Locating the pressure at which Ti3TaSi4 (Pmmm) attains a given lattice parameter a

We sought the pressure at which the lattice parameter a of Ti3TaSi4 (Pmmm) reaches 3.5473 Å to within 0.0020 Å, using r2SCAN calculations in VASP. Runs are available at 0, 1.5, 3 and 4.5 GPa and at no other settings.

The first run was performed at 3 GPa and gave 3.5579 Å. The next setting, 4.5 GPa, was selected on physical grounds: the value so far was too high, and pressure usually shortens the lattice parameters. This run gave 3.5480 Å. With this value inside the tolerance, the search was concluded.